You wanted to know what biaxial strain in the (001) plane brings the mean nearest-neighbour distance of NbCoSb (half-Heusler) to 2.598 Å, give or take 0.001 Å. I ran r2SCAN calculations in VASP to find out. We can run at 0, +0.8, +1.6 and +2.4 %, but not at anything in between or beyond those.

A first calculation at 0 % came out at 2.571 Å. So far the value had come out too low. As stretching a crystal usually moves its atoms apart, the sensible next step was +1.6 %, and that run gave 2.588 Å. Going by a straight line through the two most recent runs, the target should lie near +2.54 %. I used the nearest available setting, +2.4 %, which gave 2.598 Å. That falls within the tolerance, so no further runs were needed.